This workflow looks for the biaxial strain in the (0001) plane that brings the mean nearest-neighbour distance of LiAlO2 (R-3m) to 2.0057 Å, with a tolerance of 0.0030 Å. The calculations use PBE in the unnamed plane-wave code. Runs are available only at the following settings: -2.4, -1.2, 0, +1.2 and +2.4 %.

Starting at 0 %, the calculation returns 1.9780 Å. A result that is too low can be corrected with a known relation, namely that stretching a crystal usually moves its atoms apart. Following it, the search continues at +1.2 %, which gives 1.9917 Å. A straight line through the last two runs reaches the target at about +2.4 %. The nearest available setting is +2.4 %, which gives 2.0054 Å. The search is complete after three runs, because this value is within the tolerance.

The table below lists every run described above, in the order in which it was made.

| strain (%) | mean nearest-neighbour distance (Å) |
|---|---|
| 0 | 1.9780 |
| 1.2 | 1.9917 |
| 2.4 | 2.0054 |